The mean nearest-neighbour distance of AlRuBi2O6 (Fm-3m) is to reach 2.054 Å, within 0.001 Å, by choice of the pressure. Runs use PET-OMat-S in UPET. The available settings are limited to 0, 2, 4, 6 and 8 GPa.

A first run at 0 GPa yields 2.070 Å. The current value is too high. It is known that pressure usually brings the atoms closer together. The next setting is therefore 2 GPa, giving 2.062 Å. A straight line through the last two runs reaches the target at about 4.0 GPa. The nearest available setting, 4 GPa, gives 2.054 Å. The result is within the tolerance, and the search stops.